Our goal is to find, among 14 crystals that contain gold, a crystal with a bulk modulus of 210.95 GPa, to within 6.00 GPa. The bulk modulus is calculated with PBEsol in Quantum ESPRESSO, one candidate at a time.

Each candidate's formation energy is already known from earlier calculations, and the table collects them:

\begin{tabular}{lr}
\hline
candidate & formation energy (eV/atom) \\
\hline
TiInAu (half-Heusler) & -0.31 \\
NaAuSe (P6\_3/mmc) & -0.52 \\
Zr3Au (Pm-3n) & -0.39 \\
ZnNiAu2 (P4/mmm) & -0.15 \\
HfZnAu2 (Heusler) & -0.47 \\
V3Au (Pm-3n) & -0.08 \\
Mg4AuRh3 (Im-3m) & -0.48 \\
ScInAu2 (Heusler) & -0.67 \\
AuIrSe2 (R-3m) & -0.15 \\
AuPdSn (I4/mmm) & -0.33 \\
RbAuTe (P6\_3/mmc) & -0.60 \\
SrAuO2 (P4/mmm) & -1.48 \\
Cu6AuPt (Fm-3m) & -0.10 \\
AlGaAu (half-Heusler) & -0.35 \\
\hline
\end{tabular}

To choose the next candidate, we lean on earlier results for crystals that contain gold, which show that those with a higher formation energy mostly have a higher bulk modulus. We begin with ScInAu2. The calculation gives 121.21 GPa. As the result falls short of the target, V3Au, with a higher formation energy of -0.08 eV/atom, is calculated next and gives 211.78 GPa. This is the crystal we were looking for, so the search ends here.